## Searching crystals with the half-Heusler structure that contain antimony for a target mean nearest-neighbour distance

Using SevenNet-0 in SevenNet 0.13.0, we go through 12 crystals with the half-Heusler structure that contain antimony one by one, looking for a mean nearest-neighbour distance of 2.643 Å within 0.010 Å. The following table gives the known mean atomic mass of each candidate.

```
candidate	mean atomic mass (u)
HfRuSb	133.77
VFeSb	76.18
YNiSb	89.79
TiFeSb	75.16
HfZnSb	121.88
MnRhSb	93.20
PtReSb	167.68
HfCoSb	119.73
ScNiSb	75.14
MnPtSb	123.93
LuNiSb	118.47
YPtSb	135.25
```

Earlier results for crystals with the half-Heusler structure that contain antimony show that those with a higher mean atomic mass mostly have a larger mean nearest-neighbour distance, which helps choose where to look next.

1. First up is TiFeSb, with a mean nearest-neighbour distance of 2.559 Å.
2. Too low a value calls for a higher mean atomic mass. The candidate MnRhSb, with 93.20 u, is calculated next and gives 2.644 Å.

That fits the target of 2.643 Å, so this crystal is the answer.